Which of 13 films with (11-20) faces has an ionisation energy of 5.20 eV, within 0.05 eV? The ionisation energy is calculated for one candidate at a time, with r2SCAN in VASP 6.6.1. Relaxation of the structures was done earlier, with PBEsol. We already have the band gap of each candidate from earlier calculations. They are listed below.

\begin{tabular}{lrrr}
\hline
candidate & crystal structure & film & band gap (eV) \\
\hline
SnPbSeS(11-20) & P3m1 & 6.2 Å & 0.9 \\
Al4SbAs2P(11-20) & R3m & 8.1 Å & 1.1 \\
MgCdTeS(11-20) & R3m & 6.5 Å & 2.4 \\
La2ScAlO6(11-20) & R-3 & 8.3 Å & 4.1 \\
Si2GeSn(11-20) & R3m & 4.1 Å, H-capped & 2.3 \\
BN(11-20) & wurtzite & 7.6 Å & 4.6 \\
Mg5Zn5Te4Se6(11-20) & – & 10 Å, Te at the surface & 2.8 \\
Al2SbAs(11-20) & R3m & 10.5 Å & 0.7 \\
Al2BiAs(11-20) & R3m & 8.5 Å & 0.9 \\
B3PN2(11-20) & P3m1 & 5.5 Å & 1.4 \\
GeSb2Se4(11-20) & R-3m & 3.8 Å & 1.5 \\
SnPbTeS(11-20) & R3m & 8.6 Å & 1.1 \\
MgZn3O4(11-20) & P3m1 & 8.1 Å & 2.1 \\
\hline
\end{tabular}

Earlier results for films with (11-20) faces show that a larger band gap mostly goes with a higher ionisation energy. We use this to choose.

We begin with La2ScAlO6(11-20) and get 6.11 eV. The result is above the target. We pick a crystal with a smaller band gap. This is Si2GeSn(11-20), at 2.3 eV. It gives 5.17 eV. This crystal fits. The search stops here.